Our target is a minimum direct gap of 4.32 eV for TiSi3O8 (R3m), with a tolerance of 0.01 eV. The setting we vary is the strain along [1-100] under uniaxial stress, and each run uses PBEsol in VASP. Only the settings -4.5, -3, -1.5 and 0 % can be used for runs.

The first run, at 0 %, gives 4.38 eV. The first run used the setting at one end of the available range, and its result was too high. That leaves only the settings on one side, so the workflow moves on to -3 %, which gives 4.29 eV. From a straight line through the last two points, the target should lie near -2.0 %. The nearest setting we can use is -1.5 %, and it gives 4.34 eV. At this point the search has run out of settings to try. The results for -3 % and -1.5 %, which sit next to each other, lie on either side of 4.32 eV, but both fall outside the tolerance. We report -1.5 % as the closest, with 4.34 eV, and note that linear interpolation would place the target near -2.1 %.